**Crystals of three elements selected by their band gap**

We ask which of 15 crystals of three elements has a band gap of 2.105 eV, within 0.100 eV. The band gap is calculated with PBEsol+D3(BJ) in GPAW, one candidate at a time. The structures used here had previously been relaxed with PBEsol. For every candidate, the mean atomic mass is known in advance and is given in the following table.

```json
[
  {"candidate": "In3Sb2P", "structure": "P3m1", "mean atomic mass (u)": 103.2},
  {"candidate": "Si2GeO6", "structure": "C2", "mean atomic mass (u)": 25.0},
  {"candidate": "Be4SeS3", "structure": "P-43m", "mean atomic mass (u)": 26.4},
  {"candidate": "AlGaAu", "structure": "half-Heusler", "mean atomic mass (u)": 97.9},
  {"candidate": "SrZn2P2", "structure": "P-3m1", "mean atomic mass (u)": 56.1},
  {"candidate": "BaAuBi", "structure": "P6_3/mmc", "mean atomic mass (u)": 181.1},
  {"candidate": "In4Sb3As", "structure": "P-4m2", "mean atomic mass (u)": 112.4},
  {"candidate": "AlGa7N8", "structure": "P3m1", "mean atomic mass (u)": 39.2},
  {"candidate": "Ag3AsO3", "structure": "R3c", "mean atomic mass (u)": 63.8},
  {"candidate": "Zn3HgTe4", "structure": "P-43m", "mean atomic mass (u)": 113.4},
  {"candidate": "AuBiSe2", "structure": "P3m1", "mean atomic mass (u)": 141.0},
  {"candidate": "Cu2SnS3", "structure": "Cm", "mean atomic mass (u)": 57.0},
  {"candidate": "NaNO3", "structure": "R-3c", "mean atomic mass (u)": 17.0},
  {"candidate": "Ca2PI", "structure": "R-3m", "mean atomic mass (u)": 59.5},
  {"candidate": "Cs3Sb2Cl9", "structure": "P321", "mean atomic mass (u)": 68.7}
]
```

Earlier results give a useful pointer here: among crystals of three elements, those with a higher mean atomic mass tend, in most cases, to have a smaller band gap.

The search starts with Cu2SnS3, whose band gap is found to be 0.000 eV. Since the value is too low, we move to a crystal with a lower mean atomic mass, namely NaNO3 at 17.0 u. Its result is 3.034 eV. Fitting a straight line to the last two results places the target at a mean atomic mass of about 29.2 u. Among those left, Be4SeS3 with 26.4 u comes closest, and the calculation returns 3.750 eV. Contrary to the expected tendency, Be4SeS3 lies further from the target. The mean atomic mass alone does not decide the outcome, and we continue. Since the value is too high, we move to a crystal with a higher mean atomic mass, namely SrZn2P2 at 56.1 u. Its result is 0.722 eV. From a linear estimate based on the last two results, the target should lie at a mean atomic mass near 42.5 u. The nearest remaining candidate, AlGa7N8 at 39.2 u, gives 2.166 eV. This crystal is therefore the one being looked for, and the search stops.